Goal: one of 11 crystals of two elements with a Fermi velocity of 4.38 ×10⁵ m/s, within 0.09 ×10⁵ m/s. Candidates are calculated singly with WC in Quantum ESPRESSO 7.5. The geometries come from a prior relaxation carried out with PBE. Below, each candidate is listed with its mean atomic mass, which I already have.

```
candidate,structure,mean atomic mass (u)
NbAs,WC type,83.91
NbP,WC type,61.94
FeO,P4_2/mmc,35.92
CoCu,WC type,61.24
CoRh,WC type,80.92
AgF,rock salt,63.43
CrPb,NiAs type,129.60
CoRh,CsCl type,80.92
CrSb,NiAs type,86.88
CrP,NiAs type,41.48
NbMn,Cmmm,73.92
```

In earlier results for crystals of two elements, the Fermi velocity was mostly higher when the mean atomic mass was higher. This guides the search.

First I calculate NbAs and get 3.30 ×10⁵ m/s. Below the target. A crystal with a higher mean atomic mass comes next, CrPb with 129.60 u, giving 4.36 ×10⁵ m/s. That matches the target of 4.38 ×10⁵ m/s within the tolerance, and I stop after two runs.